Problem: which of 12 tellurium-doped crystals has a substitution energy of 3.11 eV, within 0.40 eV? The substitution energy is calculated for one candidate at a time with r2SCAN in the unnamed code. The distance to the site's neighbours of each candidate is known from earlier calculations and is listed in the table below.

```
candidate	crystal structure	defect	mean distance to neighbours (Å)
Mg4P2Se	P4/mmm	Te-doped, cell of 28 atoms	2.7821
Cu2O	Pn-3m	Te-doped, cell of 24 atoms	2.2073
Ti5Se4	I4/m	Te-doped, cell of 27 atoms	2.7638
La4BiSb3	Pm-3m	Te-doped, cell of 32 atoms	3.3099
Hf3N4	I-43d	Te-doped, cell of 56 atoms	2.3967
HfO2	P4_2/nmc	Te-doped, cell of 48 atoms	2.1503
Ta2WMoP4	Amm2	Te-doped, cell of 24 atoms	2.6548
In8As5N3	I-4m2	Te-doped, cell of 32 atoms	2.7838
Sr2ZnSb2	Ibam	Te-doped, cell of 30 atoms	2.9506
CdSiP2	I-42d	Te-doped, cell of 32 atoms	2.7344
La2SeS	P4/mmm	Te-doped, cell of 32 atoms	3.1849
GaP	zinc blende	Te-doped, cell of 54 atoms	2.6420
```

Since earlier results for tellurium-doped crystals show that a larger distance to the site's neighbours mostly comes with a lower substitution energy, the distance to the site's neighbours serves as a guide. For Te-doped CdSiP2, the first candidate, the result is 1.63 eV. Too low, then. Next is Te-doped Ta2WMoP4, whose distance to the site's neighbours of 2.6548 Å is smaller, and it yields 3.21 eV. Here we have found the crystal in question, and no further run is needed.